Screening sheets that contain tellurium for a given electron affinity

Using LDA in SIESTA, I calculate the electron affinity of one candidate at a time, looking among 12 sheets that contain tellurium for a value of 4.031 eV within 0.040 eV. For each candidate, the band gap is already known from earlier calculations:

| candidate | form | band gap (eV) |
|---|---|---|
| Sc2Te3 | single layer | 0.4 |
| PbBi2Te4 | 2 layers | 0.6 |
| BiSbTe2Se | 2 layers | 0.4 |
| WTe2 | 4 layers | 0.8 |
| Zr3TeSeS4 | single layer | 0.4 |
| GaGeTe | 2 layers | 0.6 |
| MnBi2Te4 | 2 layers | 0.4 |
| As2Te3 | single layer | 0.7 |
| Sb4Te5Se | single layer | 0.6 |
| Cr2SiGeTe6 | 2 layers | 0.3 |
| BaSb2Te4 | single layer | 0.9 |
| W2TeS3 | 2 layers | 0.7 |

For sheets that contain tellurium, earlier results show band gap and electron affinity mostly moving in opposite directions: a larger band gap usually means a smaller electron affinity. I pick candidates accordingly. My first run is for As2Te3. The electron affinity is 4.213 eV. Too high. I pick WTe2, with a larger band gap of 0.8 eV, and get 4.006 eV. That puts it within the tolerance of the target, so this is the crystal sought, found after two runs.